Among 12 crystals that contain zinc, one is sought whose Debye temperature lies within 20.00 K of 325.00 K. The Debye temperature is obtained candidate by candidate from PBE calculations in VASP.

Each candidate's mean atomic mass, known beforehand, is given in the table below.

| candidate | mean atomic mass (u) |
|---|---|
| Zn2Cd2HgS5 (R3m) | 71.6 |
| MgZnCd2S4 (I-4) | 55.3 |
| Mg2Zn2TeS3 (Amm2) | 50.4 |
| MgZnGeO4 (Imma) | 32.3 |
| MgZn3Se4 (Cm) | 67.0 |
| La2ZnAu (P4/mmm) | 135.0 |
| Mg2ZnCdO4 (Amm2) | 36.3 |
| ZnPdO2 (Pmna) | 50.9 |
| MgZnO2 (P4/mmm) | 30.4 |
| Zn3CdTe2Se2 (Fmm2) | 90.2 |
| Zn3HgS4 (P3m1) | 65.6 |
| ZnHg3Se4 (P-43m) | 122.9 |

Among crystals that contain zinc, a higher mean atomic mass has mostly gone with a lower Debye temperature in earlier results, and the choice is guided by this.

The first candidate is MgZnGeO4, with a Debye temperature of 600.37 K. The result exceeds the target. The next candidate is therefore Zn3CdTe2Se2, whose mean atomic mass is higher at 90.2 u, and it yields 216.76 K. A linear estimate from the last two results places the target near a mean atomic mass of 73.9 u. The closest remaining candidate is Zn2Cd2HgS5, at 71.6 u, which yields 235.88 K. The value lies below the target, so ZnPdO2, whose mean atomic mass of 50.9 u is lower, is calculated next, giving 326.27 K. As the value meets the target of 325.00 K within the tolerance, the search ends with this crystal.